Calculations with PBE in Quantum ESPRESSO 7.5 are used to find the biaxial strain in the (001) plane at which TiN (rock salt) has a Fermi velocity of 6.832 ×10⁵ m/s, within 0.020 ×10⁵ m/s. Runs are available only at the following settings: 0, +0.75, +1.5 and +2.25 %.

A first calculation at 0 % gives 6.994 ×10⁵ m/s.
With the first run at an end of the range and its value too high, only one direction is left to explore. The workflow continues with +0.75 %: 6.895 ×10⁵ m/s.
A straight line through the last two runs reaches the target at about +1.23 %. The nearest available setting is +1.5 %, which gives 6.795 ×10⁵ m/s.
Between +0.75 % and +1.5 % the result passes the target of 6.832 ×10⁵ m/s, but both values stay outside the tolerance and no further setting is available. The best result is 6.795 ×10⁵ m/s, at +1.5 %. A straight line through the two results reaches the target at about +1.22 %.